The pressure at which the mean nearest-neighbour distance of BeS (zinc blende) reaches 2.074 Å within 0.003 Å is sought. It is determined by PBEsol calculations with Quantum ESPRESSO 7.5. Runs are restricted to 0, 3, 6 and 9 GPa, and no other settings can be used.

A first run is made at 6 GPa, giving 2.056 Å. It is known that pressure usually brings the atoms closer together. With the current value too low, 0 GPa was therefore chosen next, and 2.094 Å was obtained.

The linear estimate based on the last two runs is 3.2 GPa. Taking the nearest available setting, 3 GPa, yields 2.074 Å. Since the target is reached within the tolerance, the search is complete.

For reference, the runs are tabulated below in the order of execution.

| pressure (GPa) | mean nearest-neighbour distance (Å) |
|---|---|
| 6 | 2.056 |
| 0 | 2.094 |
| 3 | 2.074 |